Finding the thickness of a film with (0001) faces that gives TaSiGe (P3_212) a target density of states near the Fermi level

The question here is at which thickness of a film with (0001) faces the density of states near the Fermi level of TaSiGe (P3_212) reaches 0.701 states/eV per atom, within 0.006 states/eV per atom, and we answer it with PBEsol calculations in VASP. Only the settings 6.6, 8.9, 11.1 and 13.3 Å are available for runs, so the search is limited to these.

The first run, at 13.3 Å, gives 0.625 states/eV per atom.

Since the extreme setting we began with gave a value that was too low, the search could only proceed in one direction. Running 8.9 Å next gave 0.701 states/eV per atom. This meets the tolerance, and the search is finished.